The question to be answered is which of 8 crystals that contain gallium has a volume per atom of 26.9 Å³, within 0.2 Å³. The volume per atom is calculated for one candidate at a time with revPBE+D3(BJ) in the unnamed code. For all candidates, the mean atomic mass is known in advance. The values are as follows.

| candidate | structure | mean atomic mass (u) |
|---|---|---|
| GaInSbAs | Cm | 95.31 |
| AlGa2InSb4 | Pm | 96.04 |
| AlGa2InSb3As | Pm | 90.18 |
| AlGa2InSbAs3 | Pm | 78.47 |
| AlGa2InAs4 | Pm | 72.62 |
| GaInAsP | Cm | 72.61 |
| GaInAsN | Cm | 68.37 |
| AlGa2InSb2As2 | Pm | 84.33 |

The selection is guided by earlier results for crystals that contain gallium, in which a higher mean atomic mass mostly accompanies a larger volume per atom. The first candidate chosen is AlGa2InSb3As. Its volume per atom is calculated as 28.4 Å³. The value lies above the target. A candidate with a lower mean atomic mass is therefore needed, and AlGa2InSb2As2, with 84.33 u, is calculated, giving 26.8 Å³. This crystal meets the target within the tolerance, and no further candidates are examined after two runs.